To find out which strain along [001] under uniaxial stress brought the minimum direct gap of BaSrZr2O6 (P4/mmm) to 3.210 eV (within 0.005 eV), I did a series of calculations in GPAW with PBEsol. The set of settings open to calculation was 0, +0.8, +1.6 and +2.4 %, and nothing else.

My first run was at 0 %. It gave 3.279 eV. The result from the first run, made at an end setting, was too high. Because no setting existed past that end, the search could only continue in one direction, and +1.6 % gave 3.207 eV. Since that was close enough to 3.210 eV, no further runs were needed.